### Which of the crystals that contain iron has the net spin moment per atom outside the frozen 4f shells I was after

Here the goal is a net spin moment per atom outside the frozen 4f shells of 1.39 μB, to within 0.06 μB, among 12 crystals that contain iron. I did the calculations one by one with PBE in VASP 6.6.1. For each candidate, the volume per atom is known from earlier calculations and is shown below.

| candidate | volume per atom (Å³) |
|---|---|
| NdAl8Fe4 (I4/mmm) | 14.9 |
| Tm2Fe3Ge3 (Amm2) | 16.7 |
| TbFe4Sb12 (Im-3) | 22.7 |
| HoFe10Si2 (Immm) | 12.6 |
| NdFe4As12 (Im-3) | 17.1 |
| Nd3Fe6Rh3Si5 (P-62m) | 14.6 |
| DyFe4Ni5Au2 (P4/mbm) | 13.7 |
| TmFe2Sb2 (P4/nmm) | 19.5 |
| Tm4MgFe (F-43m) | 24.9 |
| Sm2Al2Fe15 (R-3m) | 13.5 |
| Ca5Sm2Fe4Sn13 (P4/m) | 24.7 |
| DyFePb (Pnma) | 22.5 |

Among crystals that contain iron, a larger volume per atom has mostly gone with a smaller net spin moment per atom outside the frozen 4f shells in earlier results. I relied on that when picking candidates.

First I calculated TbFe4Sb12 and got 0.06 μB. To bring the value up, Sm2Al2Fe15 is chosen for its smaller volume per atom (13.5 Å³). Result: 1.47 μB. Linearly, the last two results point to a volume per atom of about 14.0 Å³. The nearest remaining crystal is DyFe4Ni5Au2 with 13.7 Å³. It comes out at 1.06 μB. After three runs, I have to stop here without a match. Going by the results so far and the rule I used to choose candidates, the crystal I'm after should have a volume per atom between 13.5 Å³ and 13.7 Å³, but none of the candidates I haven't tried yet falls in that range. The closest I got was 1.47 μB for Sm2Al2Fe15.